The search covers 11 zirconium vacancies. Target: a defect formation energy of 18.050 eV, within 0.600 eV. Each candidate is calculated in turn, with PBEsol in VASP.

The outward shift of the neighbours of every candidate is known from earlier calculations. It is listed below.

```
candidate,crystal structure,defect,mean outward shift of neighbours (Å)
ZrCuSiP,P4/nmm,"Zr vacancy, cell of 31 atoms",-0.040
ZrHfO4,Cmmm,"Zr vacancy, cell of 23 atoms",0.159
Zr2TaC,P6_3/mmc,"Zr vacancy, cell of 31 atoms",0.111
Zr3HfO8,I-42m,"Zr vacancy (8-fold site), cell of 23 atoms",0.127
Ba2ZrTiO6,Fm-3m,"Zr vacancy, cell of 39 atoms",0.104
ZrHfSe4,I-4m2,"Zr vacancy, cell of 29 atoms",0.004
ZrHfAl2Ni2,P-62m,"Zr vacancy, cell of 35 atoms",-0.069
ZrHfTiN3,Imm2,"Zr vacancy, cell of 29 atoms",0.055
ScZrCu2,P4/mmm,"Zr vacancy, cell of 31 atoms",-0.013
Zr2HfSiO8,I-4,"Zr vacancy (4-fold site), cell of 23 atoms",0.045
ZrZnNi4,F-43m,"Zr vacancy, cell of 23 atoms",-0.065
```

The choice is guided by earlier results for zirconium vacancies. There, a larger outward shift of the neighbours usually means a higher defect formation energy.

The opening candidate, the Zr vacancy in ZrHfSe4, yields 6.125 eV. Too low. The Zr vacancy in ZrHfO4, with a larger outward shift of the neighbours of 0.159 Å, comes next. It yields 17.633 eV. The result matches 18.050 eV. This crystal is the answer.